Among 11 crystals of space group P2/m, we are looking for one with a transverse speed of sound of 3.44 km/s, within 0.07 km/s. We compute the transverse speed of sound for one crystal after another, using MACE-MPA-0 in MACE. Earlier calculations give us the mean nearest-neighbour distance of every candidate, as listed here:

```
candidate    mean nearest-neighbour distance (Å)
BaSrBi4O12                                 2.211
NiAu2Pt                                    2.756
Nb12AlAgPt2                                2.653
Sn4Pb2Se3S3                                2.990
Zr4Hf4SiCN6                                2.288
Zr2HfN3                                    2.269
Zr2HfNbO8                                  2.187
Hf3NbO8                                    2.086
Fe3Co2Ni                                   2.470
Ti2FeMo                                    2.577
MnRhP4                                     2.261
```

Earlier results give a useful rule for crystals of space group P2/m: where the mean nearest-neighbour distance is larger, the transverse speed of sound is mostly lower. We let this guide the choice.

1. We start with Nb12AlAgPt2, and its transverse speed of sound comes out as 2.83 km/s.
2. With the value below the target, Fe3Co2Ni is tried next for its smaller mean nearest-neighbour distance of 2.470 Å. The result is 3.10 km/s.
3. Linearly, the last two results point to a mean nearest-neighbour distance near 2.240 Å. The closest candidate still open is MnRhP4 at 2.261 Å, which gives 4.42 km/s.
4. Too high. Zr4Hf4SiCN6, whose mean nearest-neighbour distance is 2.288 Å, is larger in mean nearest-neighbour distance and gives 3.43 km/s.

That settles it: this is the crystal we were looking for, found after four runs.